Which of these 12 crystals that contain lead has a band gap of 1.28 eV, within 0.10 eV? The band gap is calculated for one candidate at a time with HSE06@PBE in GPAW. Relaxation of the structures was done separately, with PBEsol. Already known for all candidates is the mean atomic mass, listed below.

```
candidate            structure  mean atomic mass (u)
PbZrO3                    Amm2                 69.28
Cd5PbTeSeS4                 Cm                 92.01
Rb2SnPbI6               P4/mmm                125.82
CdPbSe2                  P-4m2                119.39
Ge2Pb4TeSe4S              Amm2                120.80
Pb2Bi2Te5                   Cm                163.37
CaPbSe2                   R-3m                101.31
MgPbSeS                    R3m                 85.63
Li2PbO3                 Cmc2_1                 44.85
PbS                   P6_3/mmc                119.63
WMoPb2O8                   I-4                 68.52
SiPbO3        cubic perovskite                 56.66
```

We can use a trend seen before in crystals that contain lead: a higher mean atomic mass mostly comes with a smaller band gap. It points to the next candidate. Candidate one is Ge2Pb4TeSe4S, which gives 0.73 eV. Since the result is too low, we turn to CaPbSe2, which has a lower mean atomic mass (101.31 u). It gives 1.92 eV. The linear estimate is a mean atomic mass of about 111.79 u. CdPbSe2, whose mean atomic mass is 119.39 u, comes nearest and gives 1.27 eV. This crystal meets the target, and we stop.